Finding a crystal with a chosen surface energy among films with (100) faces that contain magnesium

Candidates are calculated one after another until one has a surface energy of 0.338 J/m², within 0.050 J/m². The pool holds 13 films with (100) faces that contain magnesium. The method is SevenNet-0 in SevenNet.

The mean nearest-neighbour distance of every candidate is known from earlier calculations. It is listed below.

```
candidate	crystal structure	film	mean nearest-neighbour distance (Å)
MgZn3O4(100)	Imm2	8.6 Å	1.9669
MgGeO3(100)	Pnma	10.3 Å	1.8955
Li4Mg(100)	C2/m	6.8 Å	2.8832
Mg3Zn2O5(100)	C2/m	4.3 Å	1.8926
Sr2MgSb2(100)	Cmc2_1	9.5 Å	3.0049
BaMg2Pb2(100)	P4/nmm	7.4 Å	3.0768
MgCuO2(100)	Pmn2_1	5.0 Å	1.8938
MgZn3S4(100)	Pmn2_1	9.6 Å	2.3311
K2MgCl4(100)	I4/mmm	4.9 Å	2.6678
MgPd2Pt5(100)	I4/mmm	3.9 Å	2.6877
Mg2SnO4(100)	Pbam	13.0 Å	2.0250
MgZnO2(100)	Pmmn	6.0 Å	1.9669
Mg2Ti3O8(100)	C2/m	14.6 Å	1.9425
```

The choice of candidate follows a rule for films with (100) faces that contain magnesium. In earlier results, a larger mean nearest-neighbour distance mostly came with a lower surface energy. The calculation for Mg3Zn2O5(100) comes first. Its surface energy is 2.199 J/m². The target is lower. Hence BaMg2Pb2(100) is tried, whose mean nearest-neighbour distance is larger at 3.0768 Å. Its value is 0.383 J/m². This crystal meets the target of 0.338 J/m². The search ends here.